BeO (wurtzite): density against biaxial strain in the (10-10) plane

At which biaxial strain in the (10-10) plane does the density of BeO (wurtzite) come to 2.87 g/cm³? The answer is found by calculations with MACE-MPA-0 in MACE. A deviation of up to 0.01 g/cm³ is accepted. Runs are possible only at the following settings: 0, +0.8, +1.6 and +2.4 %.

The search starts at +0.8 %. The result is 2.90 g/cm³. The current value is too high. It is known that stretching a crystal usually lowers its density. The search therefore moves to +2.4 %, which gives 2.83 g/cm³.

The last two results define a straight line. This line meets the target at about +1.49 %. The next run uses the nearest setting, +1.6 %, and gives 2.87 g/cm³. This meets the tolerance. The workflow ends the search.